Exercise: screening crystals of four elements for a target band gap

We are given 12 crystals of four elements. We look for one whose band gap equals 5.5 eV to within 0.2 eV. Each candidate is calculated separately with PBEsol0 in VASP 6.6.1. All crystal structures had been optimized with PBEsol before the calculations. For all candidates, the mean atomic mass is known in advance. The values are as follows.

```
candidate     structure  mean atomic mass (u)
BaLaBiI8             C2                   136
InCu3Rh2O6         C2/m                    51
Ga5Sb3AsP           R3m                    82
Na2Mg2SbAs         Pmma                    49
Cs2GeSnI6        P4/mmm                   122
BaTi2PbO6          Pmm2                    54
LiMgHBr2           P2/m                    38
Y2ScGaN4          P-42m                    44
Zn4TeSe2S            Cm                    72
Ba2ZrPbO6          I4/m                    67
HfTi2GeO8            P3                    40
Hf2Pb4Sb2O13       Imm2                    78
```

For crystals of four elements, earlier results link the mean atomic mass to the band gap. A higher mean atomic mass mostly comes with a smaller band gap. The search follows this trend. The search begins with Na2Mg2SbAs, which gives 2.3 eV. The last result lies below the target. We pick LiMgHBr2, since its mean atomic mass of 38 u is lower. Its result is 5.4 eV. That is close enough to 5.5 eV. This crystal is our answer.